# Which of the crystals of three elements has the band gap we want?

The task is to find, among 8 crystals of three elements, a crystal whose band gap is 4.713 eV within 0.090 eV. I run r2SCAN in VASP 6.6.1 for one candidate after another.

Earlier calculations give the formation energy for each candidate, as listed here.

| candidate | structure | formation energy (eV/atom) |
|---|---|---|
| PbGeO3 | cubic perovskite | -1.52 |
| WGeO4 | P2/c | -1.87 |
| CuBiBr4 | R-3m | -0.53 |
| Si2Ge11Sn3 | Pm | 0.07 |
| CdHg3As8 | C222 | -0.02 |
| In4AsP3 | Cm | -0.37 |
| Cs2HfCl6 | Fm-3m | -2.34 |
| Si4Ge5Sn | I-4m2 | 0.06 |

In earlier results for crystals of three elements, the formation energy and the band gap mostly move in opposite directions: a higher formation energy usually means a smaller band gap. I let this guide the search. The first candidate is In4AsP3, and its band gap comes out as 0.815 eV. This is too low, so I take a crystal with a lower formation energy next: Cs2HfCl6, whose formation energy is -2.34 eV/atom. It gives 4.682 eV. That fits 4.713 eV within the tolerance, and the search ends after two runs.